**Choice of biaxial strain in the (001) plane to reach a specified volume per atom for Si2GeO6 (C222)**

This section determines, by PBE calculations in VASP, the biaxial strain in the (001) plane that brings the volume per atom of Si2GeO6 (C222) to 15.00 Å³ with a tolerance of 0.01 Å³. It should be borne in mind that the workflow permits runs at 0, +1, +2 and +3 % alone.

Starting at 0 % yields 14.89 Å³. It is known that stretching a crystal usually gives it more volume. With the present value too low, the search therefore moves to +2 %, which returns 15.10 Å³. Fitting a straight line to the last two results puts the target at roughly +1.0 %. The closest setting that can be used is +1 %, and it gives 15.00 Å³. That lies within tolerance of the target of 15.00 Å³, and the search stops after three runs.

All runs discussed in this section are collected in the table below, in chronological order.

```
strain (%)  volume per atom (Å³)
0                          14.89
2                          15.10
1                          15.00
```